I am looking for a crystal among 11 crystals of space group C2/m whose Young's modulus is 182.3 GPa, give or take 10.0 GPa. Each candidate is calculated separately with PET-MAD-S 1.6 in UPET 0.3.1.

For each candidate, the mean nearest-neighbour distance is known from earlier calculations:

| candidate | mean nearest-neighbour distance (Å) |
|---|---|
| Ta6AlSiB4 | 2.3186 |
| Cs2LaYZn2Te6 | 2.9462 |
| Zr4HfNb2N7 | 2.2491 |
| Zr5SiN6 | 2.1375 |
| K4AgAuAs2 | 2.9631 |
| NaAg4I5 | 3.0726 |
| Sc3AlIn2N6 | 2.1832 |
| NbAs2 | 2.6096 |
| CaMg2AsN | 2.2468 |
| HfTiPt2S8 | 2.4274 |
| NbV2Si6 | 2.5558 |

Earlier results for crystals of space group C2/m show that those with a larger mean nearest-neighbour distance mostly have a lower Young's modulus. This relation guides the choice among the candidates. I began with Cs2LaYZn2Te6. Its Young's modulus comes out as 27.9 GPa. Below the target, so next comes NbV2Si6, whose mean nearest-neighbour distance is smaller at 2.5558 Å. It gives 327.0 GPa. Since the result is above the target, I picked a crystal with a larger mean nearest-neighbour distance: NbAs2, at 2.6096 Å. It gives 179.1 GPa. That is within tolerance of the target, so this is the crystal the search was for.